We searched for the strain along [110] under uniaxial stress at which the maximum zone-centre phonon frequency without LO shift of BaIn2 (P4/nmm) equals 136.7 cm⁻¹ to within 0.4 cm⁻¹. All runs used PBEsol as implemented in the unnamed plane-wave code. No setting other than -4.5, -3, -1.5 and 0 % is accessible to the calculations.

The first run, at 0 %, gave 128.7 cm⁻¹. Starting at the limit of the range, the first run gave too low a value. The remaining settings all lie on one side of it. Of these, -3 % comes next. Its run gives 132.8 cm⁻¹. The last run approached the target but did not reach it. The next run, further along at -4.5 %, yielded 136.7 cm⁻¹. This meets the tolerance. In total, the search required three runs.